Search over biaxial strain in the (110) plane for a chosen mean nearest-neighbour distance of Ba3Si4 (P4_2/mnm)

This search looks for the biaxial strain in the (110) plane that brings the mean nearest-neighbour distance of Ba3Si4 (P4_2/mnm) to 2.8192 Å, to within 0.0010 Å, using PET-MAD-S 1.6+D3(BJ) calculations in UPET 0.3.1. Runs are available only at the following settings: -0.75, 0, +0.75 and +1.5 %.

A first calculation at +1.5 % gives 2.8219 Å.

0 % is chosen next because the value is too high and stretching a crystal usually moves its atoms apart. The calculation returns 2.8104 Å.

Since the runs at 0 % and +1.5 % bracket the target, the next run is placed at +0.75 %. The result is 2.8161 Å.

Between +0.75 % and +1.5 % the result passes the target of 2.8192 Å, but both values stay outside the tolerance and no further setting is available. The best result is 2.8219 Å, at +1.5 %. A straight line through the two results reaches the target at about +1.15 %.